Searching over the biaxial strain in the (0001) plane for a target density in ScGa2InO6 (R3)

At what biaxial strain in the (0001) plane does the density of ScGa2InO6 (R3) reach 5.75 g/cm³, to within 0.01 g/cm³? We answer this with calculations using PBE in SIESTA. The runs are restricted to -1.5, -0.75, 0, +0.75 and +1.5 %, and no other settings can be used.

We start at 0 %, which gives 5.73 g/cm³.

The current value is too low, and stretching a crystal usually lowers its density. This points towards -0.75 %, where the result is 5.78 g/cm³. No available setting meets the target. The results for the neighbouring settings -0.75 % and 0 % bracket 5.75 g/cm³, yet both lie outside the tolerance. The best we can do is 0 %, which gives 5.73 g/cm³, and linear interpolation puts the target at roughly -0.30 %.